We search for the pressure at which the maximum zone-centre phonon frequency without LO shift of BeO (wurtzite) reaches 867.33 cm⁻¹ within 2.00 cm⁻¹, computing each run with PET-OMAD-S in UPET 0.3.1. The setup permits runs at 0, 3, 6 and 12 GPa. No intermediate or further settings enter the calculation.

We begin with a run at 0 GPa. It gives 862.07 cm⁻¹.

The first run uses the outermost setting and returns a value that is too low, so every remaining candidate lies on one side of it. The next run uses 3 GPa and gives 873.02 cm⁻¹.

Between the adjacent settings 0 GPa and 3 GPa the result passes the target of 867.33 cm⁻¹, but neither value is close enough. The best available is 0 GPa, which gives 862.07 cm⁻¹. A linear estimate puts the target at about 1.4 GPa.